# Uniaxial stress of Al2GaSb3 (Imm2) as a function of strain along [010] under uniaxial stress

To find the strain along [010] under uniaxial stress that gives Al2GaSb3 (Imm2) a uniaxial stress of -1.263 GPa (within 0.200 GPa), we ran a series of PBE calculations in VASP. Keep in mind that the calculations are available at -2, -1, +1 and +2 % and at no other settings.

A first calculation at -2 % returns -1.574 GPa.

At this point the result is too low. It is known that more stretching needs more tensile stress. Following that, the next run uses -1 %, and the value there is -0.765 GPa. Neither -2 % nor -1 % gives a result within the tolerance, although the target of -1.263 GPa falls between them and no setting lies in between. The nearer one is -2 %, with -1.574 GPa. Linear interpolation suggests the target would be reached at about -1.6 %.